**Setting the density of Sn2TeSe (Amm2) by adjusting the biaxial strain in the (001) plane**

We want the biaxial strain in the (001) plane at which Sn2TeSe (Amm2) has a density of 6.07 g/cm³, give or take 0.03 g/cm³, and find it with rev-vdW-DF2 in VASP. We can run calculations at -3, -1.5, 0, +1.5 and +3 % and at no other settings.

Starting at 0 %, the result is 6.25 g/cm³. So far the result is too high, and we know that stretching a crystal usually lowers its density. That points to +1.5 % as the next setting. It gives 6.09 g/cm³. This meets the target of 6.07 g/cm³ within the tolerance, so no further runs are needed.